At what pressure does SrCl2 (fluorite) have a Grüneisen parameter of 1.82, within 0.01? This is determined by calculation, using PBEsol in VASP. Runs are limited to 0, 0.5, 1 and 1.5 GPa, and no intermediate settings are available.

The first run, at 1 GPa, gives 1.73.

This is too low, and a single run does not show which way to go, so a second run was made at 0 GPa. It gives 1.82. The result is within tolerance of the target of 1.82, and the search closes here.